At what thickness of a film with (0001) faces is the work function of TiCoO3 (R-3) equal to 5.367 eV, within 0.030 eV? PBEsol calculations in GPAW 26.7.0 give the answer. The available settings are 4.6, 9.2, 13.8 and 18.4 Å, and no others can be run.

At 13.8 Å the result is 4.781 eV.

The result is too low, and a single run cannot tell which way to move. At 4.6 Å it is 5.360 eV.

Close enough to the target. Search finished after two runs.